Searching among crystals that contain silicon for a given electronic permittivity

Which of 13 crystals that contain silicon has an electronic permittivity of 6.525, within 0.100? The electronic permittivity is calculated with r2SCAN in the unnamed code, one candidate at a time. Relaxation of the structures was done separately, with PBEsol.

The band gap of the candidates, taken from earlier calculations, is listed below.

| candidate | band gap (eV) |
|---|---|
| Si2GeN4 (R3m) | 3.147 |
| HfSi2N4 (R3m) | 2.771 |
| Hf3Si3N8 (P-6) | 2.788 |
| Mg3SiGe2P3N3 (P31m) | 1.792 |
| Si2SnC3 (Imm2) | 1.402 |
| Si2Ge3SnN8 (C2) | 2.401 |
| SiC (zinc blende) | 1.720 |
| Si3N4 (P31c) | 5.308 |
| Zr3Si3N8 (Pm) | 2.329 |
| Si3Ge3N8 (P-6) | 3.737 |
| Mg3Si2GeP3N3 (P31m) | 1.972 |
| HfSiC2 (P6_3mc) | 1.297 |
| Si2Ge3SnN8 (Pm) | 2.690 |

Earlier results for crystals that contain silicon show that those with a larger band gap mostly have lower values of electronic permittivity. This guides the choice.

Calculated first, Si2Ge3SnN8 (C2) gives 5.203. Too low. Moving to a smaller band gap, the next candidate is SiC (1.720 eV), which yields 6.518. The search therefore ends here with the crystal sought.